Target for SiO2 (C2/c): a mean nearest-neighbour distance of 1.580 Å, within 0.001 Å. I vary the biaxial strain in the (001) plane and calculate each setting with Vashishta in LAMMPS 22 Jul 2025. The settings available to me are -4.5, -3, -1.5 and 0 %, and no others.

At 0 % the first run gives 1.605 Å. The last result is too high, and stretching a crystal usually moves its atoms apart. I therefore chose -3 % as the next setting. Result: 1.589 Å. From a straight line through the last two runs the target should lie at about -4.7 %. At -4.5 %, the closest I can use, I get 1.581 Å. That is within the tolerance, so I stop here after three runs.

Table of all runs so far, in the order made:

| strain (%) | mean nearest-neighbour distance (Å) |
|---|---|
| 0 | 1.605 |
| -3 | 1.589 |
| -4.5 | 1.581 |